**Finding a crystal with a given elastic constant C11 among crystals that contain aluminium**

Using PET-OMat-S in UPET, we calculate the elastic constant C11 of 9 crystals that contain aluminium one at a time until we find one that reaches 336 GPa within 7 GPa. The following table summarises the formation energy for all candidates, as obtained in earlier calculations.

| candidate | structure | formation energy (eV/atom) |
|---|---|---|
| Al10CuW | R-3 | -0.0401 |
| Al7Co | P-6m2 | -0.0529 |
| Al2Co | CdI2 type | -0.2198 |
| Al6CuIr | P-6m2 | -0.3020 |
| AlRu2Mo | Heusler | -0.3067 |
| TiTaAlRu | P4mm | -0.3315 |
| Al5Co4Ru | P4/mmm | -0.6066 |
| TaAlCoPt | P4mm | -0.6307 |
| GaAlAs2 | R3m | -0.4053 |

Our choice is guided by earlier results for crystals that contain aluminium, in which a higher formation energy mostly went along with a lower elastic constant C11.

Our first choice is GaAlAs2, for which we obtain 123 GPa.

As the last result is too low, we pick TaAlCoPt, whose formation energy of -0.6307 eV/atom is lower, and find 338 GPa.

The result lies close enough to the target of 336 GPa, and this crystal is therefore the one sought.